Tuning the change in volume per atom of LuTaO4 (P-4m2) by pressure

The question is which pressure gives LuTaO4 (P-4m2) a change in volume per atom of −2.8 %, allowing a deviation of 0.1 %. I answer it with VASP, at the PBEsol level. I can only run calculations at the following settings: 1.5, 3, 4.5 and 6 GPa.

At 4.5 GPa the result is −2.1 %. The value is above the target. A single run does not tell me the direction, so I try 6 GPa next and get −2.8 %. This result lies close enough to −2.8 %, and the search ends after two runs.